Search over biaxial strain in the (001) plane for a chosen density of states near the Fermi level in Hf2Au (I4/mmm)

The aim is to find the biaxial strain in the (001) plane at which the density of states near the Fermi level of Hf2Au (I4/mmm) reaches 0.374 states/eV per atom, to within 0.004 states/eV per atom. The density of states near the Fermi level is calculated with PBE+rVV10L in VASP. Calculations are available only at the following settings: 0, +0.8, +1.6 and +2.4 %.

Starting at 0 %, the result is 0.360 states/eV per atom.

The first run was made at a setting at one end of the range, and its value was too low, so only settings on one side remain. The next run therefore uses +0.8 %, which gives 0.376 states/eV per atom.

This value is acceptable, being within the tolerance, and the search concludes with two runs in all.

Between the runs, interpolation puts exactly 0.374 states/eV per atom at about +0.700 %.